**Screening of crystals of space group P3m1 that contain selenium for a wanted transverse speed of sound**

Among 12 crystals of space group P3m1 that contain selenium, one with a transverse speed of sound of 0.979 km/s, within 0.040 km/s, is sought. The transverse speed of sound is calculated for one candidate after another with SevenNet-0 in SevenNet. Values of the mean atomic mass are known for all candidates and are summarised below.

| candidate | mean atomic mass (u) |
|---|---|
| Hg3TeSeS | 140.07 |
| Mg3Se2S | 43.82 |
| Cd6TeSe5 | 99.74 |
| Zn6TeSe5 | 76.23 |
| Cd3TeSeS | 95.98 |
| Hg6TeSe5 | 143.83 |
| Zn2TeSe | 84.33 |
| MgCdSeS | 61.94 |
| Cd6TeSeS4 | 84.11 |
| Hg4TeSe3 | 145.86 |
| MgHgTeSe | 107.87 |
| Zn2HgTe2Se | 110.92 |

The choice is guided by earlier results for crystals of space group P3m1 that contain selenium, in which those with a higher mean atomic mass mostly have a lower transverse speed of sound.

MgHgTeSe is calculated first and yields 1.333 km/s. Since the target has been exceeded, Hg3TeSeS is chosen for its higher mean atomic mass of 140.07 u, and it gives 1.074 km/s. As the value is too high, Hg4TeSe3 is calculated next, its mean atomic mass being higher at 145.86 u. The result is 0.997 km/s. This crystal matches the target of 0.979 km/s, and the search is stopped.